# Finding the biaxial strain in its plane that gives Bi3SbTe6 (single layer) the wanted band gap

To find at which biaxial strain in its plane the band gap of Bi3SbTe6 (single layer) comes to 0.73 eV, within 0.02 eV, we ran calculations with LDA in SIESTA. Calculations can be run only at the following settings: 0, +0.8, +1.6 and +3.2 %.

The search begins at +0.8 %. The result is 0.82 eV.

Since the result is too high and the direction is not known from a single run, we try +3.2 %. This gives 0.58 eV.

A linear estimate from the last two runs puts the target at about +1.70 %. We run the nearest available setting, +1.6 %, and get 0.74 eV.

With this result inside the tolerance, the search for 0.73 eV is complete after three runs.